## On the choice of strain along [0001] under uniaxial stress for a specified transverse strain in Y2C (R-3m)

For Y2C (R-3m), the strain along [0001] under uniaxial stress is sought at which the transverse strain equals -0.28 % within a tolerance of 0.03 %. The calculations use PBEsol in the unnamed code. At settings other than -3, -1.5, +1.5 and +3 %, no runs could be done.

Starting at -3 %, one obtains 0.38 %. It is known that a crystal that is stretched in one direction usually shrinks across it. With the current value too high, the search therefore moves to +1.5 %, where the result is -0.16 %.

By a linear estimate based on the last two runs, the target lies at about +2.5 %. The next run is therefore at +3 %, with the result -0.29 %. This lies within the tolerance, and the search ends after three runs.